This search looks for the share of Si replaced by Ge that brings the longitudinal speed of sound of Si2N2O (Cmc2_1) to 8.24 km/s within 0.20 km/s, using the unnamed code with PBEsol. The set of settings that can be run is fixed to 0, 25, 50, 75 and 100 %.

To begin, we calculate at 75 %. The result is 6.53 km/s. Since the result falls short and a single run shows no direction, we check 25 % as well. There the value is 8.25 km/s. That is close enough to 8.24 km/s, and the search ends after two runs. For exactly 8.24 km/s, interpolation between the runs gives a setting of roughly 25.3 %.